The task is to determine the strain along [001] under uniaxial stress at which the density of Nb2V2CN3 (Cm) reaches 7.394 g/cm³, within 0.005 g/cm³. This is addressed by calculations with PET-OMAD-S in UPET. Only the following settings can be evaluated: -3, -2, -1 and 0 %.

The first run, at 0 %, gives 7.298 g/cm³. The value so far is too low. Since stretching a crystal usually lowers its density, the next run uses -1 %, which gives 7.330 g/cm³.

The linear estimate based on the last two runs is approximately -3.0 %. The closest setting that can be used is -3 %, and it yields 7.392 g/cm³. This is within the tolerance of the target, and the search ends.

For reference, the complete set of runs is tabulated below in the sequence in which they were carried out.

| strain (%) | density (g/cm³) |
|---|---|
| 0 | 7.298 |
| -1 | 7.330 |
| -3 | 7.392 |